## Finding a match for a specified maximum zone-centre phonon frequency without LO shift among crystals of two elements

We searched among 13 crystals of two elements for one with a maximum zone-centre phonon frequency without LO shift of 140 cm⁻¹, within 30 cm⁻¹, calculating the maximum zone-centre phonon frequency without LO shift with PW91 in GPAW 26.7.0 for one candidate at a time.

For each candidate, the mean nearest-neighbour distance obtained in earlier calculations is given in the table below.

| candidate | mean nearest-neighbour distance (Å) |
|---|---|
| CuIr (P4/mmm) | 2.67 |
| MgF2 (fluorite) | 2.16 |
| CoSi2 (fluorite) | 2.33 |
| HgF2 (fluorite) | 2.44 |
| GaP (zinc blende) | 2.40 |
| LaSe (rock salt) | 3.05 |
| BP (wurtzite) | 1.96 |
| GaAs (wurtzite) | 2.49 |
| Mg2Bi (antifluorite) | 3.09 |
| HfB2 (P6/mmm) | 2.05 |
| K3Ba (Fm-3m) | 4.51 |
| InC (P6_3/mmc) | 2.23 |
| AlPt (CsCl type) | 2.68 |

Earlier results for crystals of two elements show that those with a larger mean nearest-neighbour distance mostly have a lower maximum zone-centre phonon frequency without LO shift, and this trend guided the choice among the candidates.

For the first candidate, HfB2, we obtain a maximum zone-centre phonon frequency without LO shift of 794 cm⁻¹. As the value lies above the target, the search continued with K3Ba, which has a larger mean nearest-neighbour distance of 4.51 Å and gives 79 cm⁻¹. This is below the target, so we turned to a crystal with a smaller mean nearest-neighbour distance, namely Mg2Bi (3.09 Å), which gives 150 cm⁻¹. This crystal is therefore the one sought, and the search ended after three runs.